Which of 11 crystals that contain antimony has an effective hole mass of 0.189 mₑ, within 0.040 mₑ? We calculate the effective hole mass one candidate at a time with mBJ in VASP 6.6.1. Before the calculations, each crystal structure was relaxed with PBE. Previous calculations provide the following values of minimum direct gap for the candidates:

```
candidate	minimum direct gap (eV)
PbBiSbO6 (P312)	2.09
PbSbPO6 (P312)	4.11
SbF3 (Fm-3m)	4.49
AlGa2SbP2 (P3m1)	0.48
Sr4Sb2O (I4/mmm)	1.62
GaSb (zinc blende)	0.51
AlGa2InSb4 (Pm)	0.34
PbSbAsO6 (P312)	3.60
Al5Sb2As2P (Cm)	1.54
K2CuSb (Cmcm)	1.87
Ga6SbAs4P (R3)	1.08
```

Guided by earlier results for crystals that contain antimony, in which the effective hole mass is mostly larger where the minimum direct gap is larger, the search proceeds accordingly.

The first candidate is Al5Sb2As2P, with an effective hole mass of 0.371 mₑ.

Since the value lies above the target, we choose GaSb, a crystal with a smaller minimum direct gap (0.51 eV). It returns 0.076 mₑ.

Linear estimation gives a minimum direct gap of about 0.90 eV for the target. Among the candidates left, Ga6SbAs4P lies nearest at 1.08 eV, and its result is 0.203 mₑ.

After three runs, this crystal is identified as the one sought.